### Finding the strain along [11-20] under uniaxial stress that sets the minimum direct gap of LuYO3 (R3c)

For LuYO3 (R3c), the strain along [11-20] under uniaxial stress is adjusted until the minimum direct gap comes to 4.286 eV, within 0.007 eV. The minimum direct gap is calculated with PBEsol in the unnamed plane-wave code. Runs are available only at -1.5, -0.75, 0, +0.75 and +1.5 %.

The search starts at 0 %. The result is 4.228 eV.

The value is below the target. The direction is not yet known. A second run at -0.75 % gives 4.265 eV.

The last two runs, joined by a straight line, point to about -1.18 %. The next run is at -1.5 %, the nearest setting. It gives 4.298 eV.

The search ends without a match. The target of 4.286 eV falls between the results for -1.5 % and -0.75 %. These are adjacent settings. Neither is within the tolerance. -1.5 % comes closest, at 4.298 eV. Interpolating linearly gives about -1.23 %.

Each run described above appears in the table below. The order is the order of computation.

```
strain (%)  minimum direct gap (eV)
0                             4.228
-0.75                         4.265
-1.5                          4.298
```